## Matching a required band gap within crystals that contain aluminium

Among 11 crystals that contain aluminium, the aim is a band gap of 0.95 eV (tolerance 0.10 eV). Candidates are calculated one by one using PBEsol in VASP.

The candidates and their mean nearest-neighbour distance, as obtained in earlier calculations, are:

```
candidate     structure  mean nearest-neighbour distance (Å)
Al2Ga3In3As8         Pm                                 2.48
ZnAl2Ga2CdO8       Imm2                                 1.95
Al3B2As2N3          R3m                                 1.83
AlCo2Ag          P4/mmm                                 2.60
AlB3Sb4            Amm2                                 2.33
Al2InBSb4          Pmm2                                 2.50
Sc3Al2BN6            Cm                                 1.83
Al3PdPt3Ge           P1                                 2.59
GaAl3N4           P-43m                                 1.90
Sc2Al3InN6         P31m                                 1.94
AlCuPt             Imm2                                 2.61
```

Prior data on crystals that contain aluminium link a larger mean nearest-neighbour distance with a smaller band gap in most cases. This relation directs the search.

For Sc2Al3InN6, the first candidate, the band gap comes out as 2.62 eV.

This is too high, so a crystal with a larger mean nearest-neighbour distance follows: AlB3Sb4, with 2.33 Å. It gives 0.00 eV.

This is too low, so a crystal with a smaller mean nearest-neighbour distance follows: ZnAl2Ga2CdO8, with 1.95 Å. It gives 2.51 eV.

No remaining candidate has a mean nearest-neighbour distance in the expected range of 1.95 Å to 2.33 Å, a range that follows from the results and the search rule together. The search therefore stops after three runs. The closest result is 0.00 eV, for AlB3Sb4.